# The surface energy of films with (001) faces and the search for a target value

In this section I try to find which of 14 films with (001) faces has a surface energy of 1.082 J/m² to within 0.060 J/m², calculating the surface energy of one candidate after another with rigid-ion Morse in LAMMPS 22 Jul 2025. For each of the candidates, the mean nearest-neighbour distance had already been calculated previously, and the values are listed below.

```
candidate      crystal structure    film  mean nearest-neighbour distance (Å)
ZnSnO3(001)                 C2/m  17.4 Å                                1.959
CaTiO3(001)                 Pnma   8.0 Å                                1.979
MgO(001)               rock salt   6.2 Å                                2.115
SrO(001)               rock salt   7.7 Å                                2.573
ZrGeO4(001)               I4_1/a   7.9 Å                                1.806
CaO(001)               rock salt  11.9 Å                                2.387
SnO2(001)                  Fd-3m   4.5 Å                                1.992
SrSnO3(001)                 Pnma   8.6 Å                                2.098
Mg2ZnO3(001)                Immm   4.5 Å                                2.054
Al4SiO8(001)                C2/m   7.4 Å                                1.739
Al2Si2O7(001)               C2/c   4.4 Å                                1.593
TiO2(001)                 rutile   7.4 Å                                1.848
ZrO2(001)                 P2_1/c   5.2 Å                                2.032
ZrSiO4(001)               I4_1/a  13.1 Å                                1.719
```

Since earlier results for films with (001) faces show that a larger mean nearest-neighbour distance generally comes with a lower surface energy, this was used as a guide in the search.

The first candidate is SrO(001), whose surface energy comes out as 0.590 J/m².

Because the last result is too low, CaO(001) was taken next, as its mean nearest-neighbour distance of 2.387 Å is smaller, and the calculation gives 0.814 J/m².

The last two results give a straight line that reaches the target at a mean nearest-neighbour distance of roughly 2.164 Å, and MgO(001), whose mean nearest-neighbour distance of 2.115 Å is nearest among those left, gives 1.109 J/m².

This is close enough to the target of 1.082 J/m², so this crystal is the one that was sought, found after three runs.